## A search among films that contain indium for a chosen surface energy

Calculations with PBE in VASP were made, one candidate at a time, to find which of 11 films that contain indium reached a surface energy of 1.00 J/m², within 0.03 J/m².

Before the search, the mean nearest-neighbour distance of every candidate was available from earlier work, and these values were tabulated as follows.

```
candidate          crystal structure    film  mean nearest-neighbour distance (Å)
Sc3AlIn2N6(100)                 C2/m  13.5 Å                                 2.17
AlInAsP(11-20)                   R3m   4.1 Å                                 2.41
GaIn4As5(100)                   Imm2   4.3 Å                                 2.56
GaInAsN(11-20)                  P3m1   5.7 Å                                 2.10
In2SbAs(11-20)                   R3m   9.1 Å                                 2.72
Ga2InSb2As(11-20)               P3m1   4.4 Å                                 2.58
InAgO2(10-10)                   R-3m   5.8 Å                                 2.05
La2InNi2(101)                 P4/mbm   5.2 Å                                 2.55
In3Ni2(0001)                   P-3m1  10.7 Å                                 2.66
InBBiAs(11-20)                   R3m   4.1 Å                                 2.25
MgGaInO4(11-20)                  R3m   5.1 Å                                 1.96
```

Among films that contain indium, earlier results had shown that a larger mean nearest-neighbour distance was mostly accompanied by a lower surface energy. I used this to choose the next candidate.

The search began with La2InNi2(101), which gave 0.94 J/m². The result was too low. A candidate with a smaller mean nearest-neighbour distance was therefore chosen, AlInAsP(11-20) at 2.41 Å, and it gave 0.44 J/m². With AlInAsP(11-20), the value moved further from the target, against expectation. This indicated that other factors besides the mean nearest-neighbour distance played a part, and the search continued. Since the result was too low, the next candidate was chosen with a smaller mean nearest-neighbour distance. This was MgGaInO4(11-20) (1.96 Å), which gave 1.12 J/m². A linear estimate from the last two results put the target near a mean nearest-neighbour distance of 2.04 Å. The closest remaining candidate was InAgO2(10-10) (2.05 Å), which gave 1.02 J/m². With this result the crystal being looked for had been found, after four runs.